Among 10 crystals of space group I4/mmm, we look for a mean nearest-neighbour distance of 2.565 Å, within 0.030 Å, and run PET-OMat-S in UPET 0.3.1 on one candidate at a time.

The known mean atomic mass of all candidates appears in the table below.

```
candidate  mean atomic mass (u)
Sr2FeOsO6                    52
HfTi2N3                      53
Zr4CN2                       58
Al2Pd3                       75
W3Mo2                       149
Zn3Bi                       101
CaMn2Pb2                    113
CuRh2                        90
Ti2Sb                        72
Ba2HfO4                      74
```

Earlier work on crystals of space group I4/mmm shows the mean nearest-neighbour distance mostly rising together with the mean atomic mass, so candidates with a higher mean atomic mass are expected to have a larger mean nearest-neighbour distance. HfTi2N3 comes first and gives 2.112 Å. The result falls short of the target. We therefore pick CuRh2, whose mean atomic mass is higher at 90 u, and obtain 2.651 Å. A linear estimate from the last two results suggests a mean atomic mass of about 84 u. Among those left, Al2Pd3 is closest with 75 u. Its result is 2.577 Å. That matches the target of 2.565 Å, and the search stops after three runs.